Out of 11 crystals that contain cadmium, we look for a crystal whose minimum direct gap comes to 1.69 eV, allowing 0.08 eV. Its minimum direct gap is computed candidate by candidate with PBE in SIESTA 5.4.2. The structures used here were not relaxed with the same method but had been relaxed beforehand with PBEsol.

We already have the mean atomic mass for all candidates, and it is listed below.

<table>
<tr><th>candidate</th><th>mean atomic mass (u)</th></tr>
<tr><td>Cd6SeS5 (P3m1)</td><td>76</td></tr>
<tr><td>MgCd4Te5 (I-4m2)</td><td>111</td></tr>
<tr><td>Ba2CdB6O12 (R-3)</td><td>31</td></tr>
<tr><td>MgCdSn2O6 (R3)</td><td>47</td></tr>
<tr><td>ZnCd3F8 (Cmmm)</td><td>46</td></tr>
<tr><td>MgCd4S5 (I-4m2)</td><td>63</td></tr>
<tr><td>MgCdSeS (R3m)</td><td>62</td></tr>
<tr><td>La2CdSnO6 (P2_1/c)</td><td>60</td></tr>
<tr><td>MgCd4Se5 (I-4m2)</td><td>87</td></tr>
<tr><td>Ca3CdO4 (P4/mmm)</td><td>37</td></tr>
<tr><td>Cd4HgSe5 (P3m1)</td><td>105</td></tr>
</table>

For crystals that contain cadmium, earlier results suggest that the mean atomic mass and the minimum direct gap tend to move in opposite directions: a higher mean atomic mass mostly comes with a smaller minimum direct gap. This guides the choice of candidates. We start with Cd6SeS5, for which the calculation gives 1.05 eV. Since the value lies below the target, we turn to a crystal with a lower mean atomic mass, namely MgCd4S5 with 63 u, and obtain 1.65 eV. This is within the tolerance around the target of 1.69 eV, so the crystal sought has been found.